Setting the volume per atom of Hg4Te3Se (R3m) through the choice of strain along [0001] under uniaxial stress

Calculations with PBE in Quantum ESPRESSO 7.5 determine at which strain along [0001] under uniaxial stress the volume per atom of Hg4Te3Se (R3m) reaches 35.514 Å³ within 0.010 Å³. The accessible settings are limited to -0.5, 0, +0.5 and +1 %.

At +1 %, the first run yields 35.594 Å³. The result is too high. It is known that stretching a crystal usually gives it more volume, which points to 0 %. The run at 0 % gives 35.434 Å³.

A linear estimate from the last two runs puts the target at about +0.50 %. The nearest setting available is +0.5 %, which gives 35.514 Å³. This lies within tolerance, so the search stops after three runs.